The pressure required for a chosen volume per atom in TaCoRhRu (Pmmm)

For TaCoRhRu (Pmmm), which pressure brings the volume per atom to 13.783 Å³, within 0.020 Å³? Each trial is a PBE calculation in VASP. The available settings are 0, 2.5, 5 and 7.5 GPa. There are no runs at any other setting.

First run, at 7.5 GPa: 13.539 Å³.

The value so far is too low. Since pressure lowers the volume per atom, the next setting to try is 2.5 GPa, on the side that this points to. It gives 13.780 Å³.

This lies within the tolerance of the target, and the search is done.